A hunt through crystals of space group R-3m that contain ruthenium for a given density of states near the Fermi level

This search runs through 10 crystals of space group R-3m that contain ruthenium, one r2SCAN calculation in GPAW 26.7.0 at a time, until a density of states near the Fermi level of 0.37 states/eV per atom, within 0.04 states/eV per atom, turns up. The mean atomic mass of every candidate is already known, as the table below lists.

| candidate | mean atomic mass (u) |
|---|---|
| AlRu | 64.03 |
| PtRu | 148.07 |
| TaRu | 141.01 |
| PdRu | 103.75 |
| AgRu | 104.47 |
| NiRu | 79.88 |
| Al4CuRu | 45.42 |
| RuMoN2 | 56.26 |
| CoRuSi4 | 45.39 |
| NiRuGe4 | 75.05 |

The search draws on a trend in earlier results for crystals of space group R-3m that contain ruthenium. Those with a higher mean atomic mass mostly show a higher density of states near the Fermi level.

We begin with AgRu, which gives 1.31 states/eV per atom.

That is too high, so we pick a crystal with a lower mean atomic mass: CoRuSi4, with 45.39 u. It gives 0.28 states/eV per atom.

Drawing a straight line through the latest two points, we expect the target at a mean atomic mass of about 50.55 u. Al4CuRu, with 45.42 u, is the nearest choice and returns 0.36 states/eV per atom.

This crystal fits the target, and the search finishes after three runs.